Task: pick out, from 9 films that contain oxygen, one with an electron affinity of 5.36 eV (within 0.10 eV). The electron affinity comes from PBEsol runs in VASP, one crystal per run.

The table shows the band gap for every candidate, taken from earlier calculations.

```
candidate          crystal structure    film  band gap (eV)
Sc2Si2O7(110)                   C2/m  10.1 Å          4.218
ZnO(10-10)                  wurtzite   8.4 Å          0.989
SiCO4(110)                    C222_1  13.3 Å          2.899
MgO(110)                   rock salt   8.9 Å          2.070
Mg2Zn3CdO6(10-10)               P31m   5.0 Å          1.848
CdSnO3(001)                     Pnma   5.5 Å          0.953
AgReO4(001)                   I4_1/a   8.5 Å          1.732
SrWO4(001)                    I4_1/a   5.9 Å          4.534
GeTe2O6(010)                  P2_1/c  13.7 Å          2.511
```

Earlier results for films that contain oxygen show a pattern. Those with a larger band gap mostly have a smaller electron affinity. This guides our choice. Start with GeTe2O6(010). The calculated electron affinity is 4.29 eV. This is below the target. Next comes AgReO4(001), whose band gap is smaller: 1.732 eV. It gives 5.36 eV. That is the crystal we wanted. It took two runs.